# Which biaxial strain in the (0001) plane brings ZrHfSe4 (R-3m) to the set in-plane stress

For ZrHfSe4 (R-3m), the biaxial strain in the (0001) plane is varied until the in-plane stress is 3.129 GPa within 0.600 GPa. Each run is a PBEsol calculation in VASP 6.6.1. Runs are possible only at -3, -1.5, +1.5 and +3 %.

The first run, at -3 %, gives -6.412 GPa. More stretching needs more tensile stress. With the current value too low, that points to -1.5 %, which gives -3.583 GPa.

By a straight line through the last two points, the target lies at about +2.1 %. The run at +1.5 %, the closest setting available, gives 3.266 GPa. The run at +1.5 % gives 3.266 GPa, which meets the target. Total: three runs.